Search over thickness of a film with (110) faces for InN (rock salt). Target density of states near the Fermi level: 0.164 states/eV per atom ± 0.005 states/eV per atom. Method PBE+D4, program CP2K. Before this step, each structure was relaxed with PBEsol. The grid of settings is fixed at 6.6, 11.5, 16.5 and 21.4 Å, so every run has to use one of these.

The first calculation, at 21.4 Å, returns 0.087 states/eV per atom.

Too low on the first run, which already used an extreme setting. The search can only continue on the opposite side. 11.5 Å gives 0.167 states/eV per atom. This result is close enough to 0.164 states/eV per atom, and the search ends.